### Screening crystals of space group I4mm for a specified mean nearest-neighbour distance

A crystal with a mean nearest-neighbour distance of 2.47 Å, within 0.03 Å, was sought among 13 crystals of space group I4mm. The mean nearest-neighbour distance was calculated for one candidate after another with CHGNet 0.3.0 in the chgnet package. The following table lists the mean atomic mass of each candidate, as already known:

| candidate | mean atomic mass (u) |
|---|---|
| Sr3HfSnO7 | 56 |
| TiWO5 | 45 |
| VWO5 | 45 |
| TbRhSi3 | 69 |
| LaScCdO4 | 51 |
| WGeO5 | 48 |
| WPbO5 | 67 |
| Hf2Ti3CN4 | 57 |
| WSnO5 | 55 |
| HfWO5 | 63 |
| SmPtSi3 | 86 |
| WSiO5 | 42 |
| LaMgScO4 | 39 |

Earlier results for crystals of space group I4mm show that those with a higher mean atomic mass mostly have a larger mean nearest-neighbour distance, and this was used to guide the choice of candidates.

The search was started with TiWO5, which gave 1.87 Å. Too low a result was obtained, and the next candidate, TbRhSi3, was picked for its higher mean atomic mass of 69 u. Its result is 2.49 Å. The tolerance is met, so this is the crystal that was being looked for.